### ZrSnTe4 (single layer): finding the biaxial strain in its plane for a given film height

Which biaxial strain in its plane gives ZrSnTe4 (single layer) a film height of 3.521 Å, within 0.005 Å? Runs with PET-OMat-S in UPET settle this. Only -0.8, 0, +0.8 and +1.6 % may be used as settings for the runs.

Starting at 0 %, the calculation gives 3.555 Å. This is too high, and one run does not show which way to go, so a second run is made at -0.8 %. It gives 3.585 Å. A linear estimate from the last two runs puts the target near +0.91 %. We take the closest setting, +0.8 %, and obtain 3.524 Å. The result agrees with the target of 3.521 Å within the tolerance, so no further runs are needed.